# Finding the pressure that gives LiCl (rock salt) a chosen band gap

The task is to find the pressure at which LiCl (rock salt) has a band gap of 9.557 eV, within 0.010 eV. The calculations are carried out with G0W0@LDA in ABINIT. The crystal structures had been relaxed with r2SCAN before these calculations were carried out. Calculations can only be run at the following settings: 0, 3, 6 and 12 GPa.

The first run, at 0 GPa, gives 9.099 eV. At the extreme setting the value is too low. With no setting further out to try, the search has to continue on the opposite side, and 3 GPa is the next candidate. Its result is 9.500 eV.

That moved the value the right way, though not far enough. Going further, to 12 GPa, gives 9.587 eV. A linear estimate from the last two runs puts the target at about 8.9 GPa. The nearest setting we can use is 6 GPa, giving 9.554 eV. This is within the tolerance, so the search stops here.